## Matching a target longitudinal speed of sound among crystals that contain nickel

Which of 12 crystals that contain nickel had a longitudinal speed of sound of 5.43 km/s, to within 0.04 km/s, was determined by calculating one candidate at a time with EAM in LAMMPS 22 Jul 2025. Each candidate was listed with its mean atomic mass, which was known beforehand.

| candidate | mean atomic mass (u) |
|---|---|
| Fe2Ni9Pt (Cmmm) | 70 |
| Ti4CoNiCu2 (P2_1/m) | 55 |
| Ta7Ni6 (R-3m) | 125 |
| Ni2Pd (P-6m2) | 75 |
| CoNi2Cu (R3m) | 60 |
| Co2NiCu2 (Immm) | 61 |
| Co4NiCu5Pt2 (Pmm2) | 84 |
| Co2Ni2Cu3Pd (Pmm2) | 67 |
| CoNiPt (P4/nmm) | 104 |
| CoNi3Cu4 (R3m) | 61 |
| Fe2Ni5Pd4Pt (Pm) | 85 |
| CoNi4Cu2Pt (P3m1) | 77 |

Among crystals that contain nickel, a higher mean atomic mass had mostly gone with a lower longitudinal speed of sound in earlier results, and the candidates were chosen accordingly. Co4NiCu5Pt2 was calculated first and gave 4.45 km/s. This was too low, so a crystal with a lower mean atomic mass came next: CoNi2Cu, with 60 u. It gave 5.41 km/s. This was the crystal that had been looked for, and the search ended.